Find the thickness of a film with (010) faces for which the density of states near the Fermi level of VFeB2 (Amm2) is 0.642 states/eV per atom, to within 0.008 states/eV per atom. The density of states near the Fermi level comes from PBE calculations in the unnamed code. The available settings are 4.5, 6, 7.5 and 9 Å. There are no runs at any other setting.

We start at 6 Å. That gives 0.734 states/eV per atom. Too high, and one run alone gives no direction. At 7.5 Å the result is 0.663 states/eV per atom.

That moved toward the target without reaching it. The next run, further on at 9 Å, gives 0.644 states/eV per atom. This lies within the tolerance of the target, and the search is done.